I looked for a crystal among 13 crystals of space group P-4m2 whose volume per atom is 24.2 Å³, allowing 1.0 Å³ either way, using r2SCAN in the unnamed code on one candidate at a time. The mean atomic mass is already known for every candidate and is listed below.

| candidate | mean atomic mass (u) |
|---|---|
| MgHgO2 | 64.22 |
| Al4SbP3 | 40.33 |
| AgI2 | 120.56 |
| Ga3InN4 | 47.50 |
| SiGe3 | 61.49 |
| In4Sb3As | 112.44 |
| In4Bi3Sb | 151.00 |
| CdSiN2 | 42.13 |
| In4SbAs3 | 100.73 |
| AlBP2 | 24.93 |
| LiTlSe2 | 92.32 |
| Ga2SbP | 73.05 |
| Cd2SeO | 79.95 |

For crystals of space group P-4m2, earlier results suggest that the volume per atom is mostly larger when the mean atomic mass is higher. I pick the next candidate with this in mind.

I start with SiGe3, which gives 22.0 Å³. The value falls short, so the next candidate is Ga2SbP, with the higher mean atomic mass of 73.05 u. I get 24.3 Å³. This is the crystal I was looking for.